The task is to pick out, from 14 crystals of three elements, a crystal whose minimum direct gap is 4.68 eV within 0.20 eV. Candidates are run one after another with mBJ in VASP. The crystal structures used here come from relaxations done with r2SCAN. The table gives the mean atomic mass of every candidate, already known before the search.

```
candidate                  mean atomic mass (u)
Ga2In3Sb5 (Cm)                              109
LuVO4 (I4_1/amd)                             48
LuBiO4 (C2/c)                                75
Ba2Cl2O (Cmmm)                               72
Cs2PtI6 (Fm-3m)                             136
LaAlO3 (cubic perovskite)                    43
CaSeO4 (Cmcm)                                31
Cd2SiO4 (I4/mmm)                             45
Y2Mg3P4 (P-43m)                              42
GaInO3 (C2/m)                                47
Pb5Se4S (Immm)                              138
CuAg7O4 (R-3m)                               74
AlInO3 (R-3)                                 38
Sc5AlN6 (C2/m)                               28
```

Past results for crystals of three elements: where the mean atomic mass is higher, the minimum direct gap is mostly smaller. Choosing candidates on that basis. Run 1: Ba2Cl2O, with a minimum direct gap of 4.21 eV. Result below target. Next candidate LuVO4, whose mean atomic mass of 48 u is lower. It gives 3.90 eV. This went the wrong way. LuVO4 does not follow the rule, so there is more to it than the mean atomic mass. Search continues. Since the last result is too low, tried CaSeO4 (a lower mean atomic mass, 31 u) and got 6.81 eV. Linear estimate from the last two results: target near a mean atomic mass of 43 u. Closest remaining candidate is LaAlO3 (43 u). Result: 4.22 eV. The last two results, joined by a straight line, meet the target at a mean atomic mass of about 41 u. Of the remaining crystals, Y2Mg3P4 (42 u) is closest. It gives 2.31 eV. The result for Y2Mg3P4 moved away from the target, against the rule of thumb, so mean atomic mass is not all that counts. Carrying on. Since the last result is too low, tried AlInO3 (a lower mean atomic mass, 38 u) and got 4.63 eV. This crystal meets the target of 4.68 eV. Search ended after six runs.